The aim was to find the shear strain between [0001] and [1-100] at which the band gap of ZnS (P6_3mc) reached 2.03 eV, within 0.01 eV. This was answered with PBEsol calculations in GPAW 26.7.0. Only the settings 0, +1.8, +3.6 and +5.4 % were available for the runs.

The search began at +5.4 %, which gave 2.01 eV.

After the first run at an extreme setting gave a value that was too low, the search was limited to settings on one side. The result for +3.6 % was 2.06 eV. The search ended without a match. The settings +3.6 % and +5.4 % are neighbours, and their results bracketed 2.03 eV, yet both fell outside the tolerance. The nearest was +5.4 %, at 2.01 eV. Linear interpolation between them placed the target at about +4.7 %.